How the biaxial strain in the (001) plane was adjusted to set the mean nearest-neighbour distance of Mn6SiSnC2 (P4/mmm)

For Mn6SiSnC2 (P4/mmm), we looked for the biaxial strain in the (001) plane at which the mean nearest-neighbour distance was 2.0490 Å, give or take 0.0010 Å. We ran PET-OMat-S in UPET at one setting after another. We restricted ourselves to -1.2, 0, +1.2 and +2.4 %, because no calculations could be carried out at any other setting.

We began with a run at 0 %, which gave 2.0590 Å. At this point the value was too high. We knew that stretching a crystal usually moves its atoms apart, so we chose -1.2 % as the next setting, on the side that this pointed to. It gave 2.0491 Å. That was close enough, and the search ended here.